**Finding the right share of W replaced by Mo for the mean nearest-neighbour distance of YTaW4 (F-43m)**

We looked for the share of W replaced by Mo that brings the mean nearest-neighbour distance of YTaW4 (F-43m) to 2.856 Å, with a tolerance of 0.001 Å, using PBE in SIESTA 5.4.2. The runs were limited to 0, 25, 50, 75 and 100 %, so no other settings were available to us.

We started at 75 % and got 2.850 Å. The value is below the target, but from a single run we do not know in which direction to move. A second run at 50 % gives 2.851 Å. The last step went the right way but not far enough, so we went on to 25 %. It gives 2.856 Å. That is within the tolerance, so the search stops here.